## Thickness of a film with (110) faces required for a given band gap in ZnSe (zinc blende)

Calculations with r2SCAN in VASP locate the thickness of a film with (110) faces that brings the band gap of ZnSe (zinc blende) to 2.245 eV, within 0.010 eV. The runs are restricted to 6, 8, 10 and 11.9 Å.

The search starts at 8 Å, with 2.427 eV. This is too high, and the direction is not yet known, so a second run is made at 11.9 Å, giving 2.249 eV. This meets the target within the tolerance and concludes the search.